The task is to find the share of Hg replaced by Cd that brings the maximum zone-centre vibration frequency of HgS (zinc blende) to 277.2 cm⁻¹ within 0.4 cm⁻¹. I use PET-OMAD-S in UPET for each run. Only the following settings can be computed: 0, 25, 50, 75 and 100 %.

At 25 % I obtain 274.5 cm⁻¹. The value is below the target. To learn which direction raises it, I run a second point at 0 % and get 269.6 cm⁻¹. I draw a straight line through the last two results. It meets the target near 39 %, so I run at 50 %, the closest setting, and get 277.2 cm⁻¹. This is within the tolerance, so the search ends here after three runs.